LaAlO3 (cubic perovskite): adjusting the strain along [111] under uniaxial stress to reach a given minimum direct gap

The task is to find the strain along [111] under uniaxial stress at which LaAlO3 (cubic perovskite) has a minimum direct gap of 3.441 eV, to within 0.020 eV, using calculations with LDA in VASP. The set of possible settings is fixed: runs can be made at -4.5, -3, -1.5 and 0 %, but not at any other value.

A first run at -4.5 % gives a value of 3.201 eV.

Run one took an extreme setting and fell short. Settings on one side are all that is left. Trying -1.5 % gives 3.437 eV. The result is within the accepted tolerance, so we can stop.